Calculations with PBEsol in GPAW 26.7.0 were used to find the biaxial strain in the (001) plane at which CsTlCl3 (Fm-3m) has an effective hole mass of 0.505 mₑ, within 0.006 mₑ. The answer has to be looked for among -3, -2, -1 and 0 %, since runs are possible at these settings only.

A value of 0.568 mₑ was obtained from the first run, at 0 %.

Since the first run already used an extreme setting and its value came out too high, the search could only continue in one direction. The next run was made at -1 %, which gave 0.517 mₑ.

Going further in the same direction, a run at -2 % was made, giving 0.487 mₑ.

No setting was found that meets the tolerance. The target of 0.505 mₑ lies between the results for the neighbouring settings -2 % and -1 %, but neither is close enough. The closest is -1 %, with 0.517 mₑ. A straight line between the two results reaches the target at about -1.4 %.